This report tracks a search for the biaxial strain in the plane normal to [001] that brings the pressure of W (bcc) to -3.3 GPa within 0.7 GPa, using PBE in the unnamed plane-wave code. Only the settings -2.5, -1.5, -1, -0.5, +0.5, +1, +1.5, +2.5 and +3 % are available for runs.

Starting at +0.5 % gives -1.8 GPa. It is known that stretching a crystal lowers the pressure in it. With the value too high, the next setting is +2.5 %, and it gives -8.5 GPa.

A straight line through the last two results meets the target at about +0.95 %, so we run at the nearest available setting, +1 %, and get -3.6 GPa. This is close enough to the target, and the search ends after three runs.